We searched for the biaxial strain in the (001) plane at which YTaO4 (I-4m2) had a minimum direct gap of 4.80 eV, allowing a deviation of 0.01 eV. All runs used HSE06@PBE in GPAW. Before these calculations, the crystal structures had been relaxed with r2SCAN. We restricted ourselves to 0, +0.8, +1.6 and +2.4 %, because no calculations could be carried out at any other setting.

As a starting point we chose 0 %. The result was 4.91 eV. We had started at one end of the range, and the result there was already too high. Because no setting lay further out on that side, the search could only continue in the other direction. The next run used +1.6 % and returned 4.80 eV. That was close enough, and the search ended here.